This entry determines the share of O replaced by S at which CsAlO2 (Fd-3m) attains a Poisson's ratio of 0.284, within a tolerance of 0.004. The calculations use PBE and were run in VASP. It should be understood that results can be obtained solely at 25, 50, 75 and 100 %.

Starting at 75 %, one obtains 0.312. The value exceeds the target. One run alone does not indicate the direction of change, so a further run follows at 50 %, giving 0.286. The result is thus close enough to the target, and the search is complete after two runs.